Suppose we want the minimum direct gap of Ga2CdS4 (I-4) to be 3.84 eV, give or take 0.01 eV. What pressure is needed? Calculations with TASK, using GPAW 26.7.0, will tell us. Note for beginners: the structures were not relaxed with the same method. That step was done beforehand with PBEsol. Only the following settings are available for the runs: 0, 1.5, 3 and 6 GPa.

The first run, at 0 GPa, gives 3.78 eV. Because the first run was already at an extreme setting and came out too low, only settings in the other direction remain. We therefore move to 1.5 GPa, which gives 3.84 eV. This lies within the tolerance, so the search is finished after two runs.